Sought is a crystal among 10 films with (010) faces that contain nitrogen whose band gap lies within 0.08 eV of 1.57 eV. Calculations use PBEsol in Quantum ESPRESSO, one candidate after another.

Earlier calculations give the following values of mean nearest-neighbour distance for the candidates.

| candidate | crystal structure | film | mean nearest-neighbour distance (Å) |
|---|---|---|---|
| SrSiN2(010) | P2_1/c | 3.6 Å | 1.84 |
| Al2B2PN3(010) | Cm | 4.0 Å | 1.66 |
| GaIn3N4(010) | Cm | 8.6 Å | 2.01 |
| ZnGeN2(010) | P2_1/c | 9.6 Å | 1.86 |
| HfTiN2(010) | Pmmn | 8.8 Å | 2.10 |
| Nb3CN2(010) | Amm2 | 13.7 Å | 2.06 |
| ZrHfNbN3(010) | Imm2 | 4.5 Å | 2.19 |
| AlBN2(010) | Cm | 8.2 Å | 1.57 |
| Sc2AlIn3Sb2N4(010) | – | 10 Å, Sb at the surface | 2.25 |
| ScAlGaN3(010) | Imm2 | 8.7 Å | 2.07 |

Since earlier results for films with (010) faces that contain nitrogen mostly pair a larger mean nearest-neighbour distance with a smaller band gap, this trend directs the search.

First comes ZrHfNbN3(010). Its band gap is 0.00 eV. Since the value is too low, the search moves to a smaller mean nearest-neighbour distance. The choice is ZnGeN2(010) (1.86 Å), which gives 1.53 eV. That matches the target of 1.57 eV, and the search stops after two runs.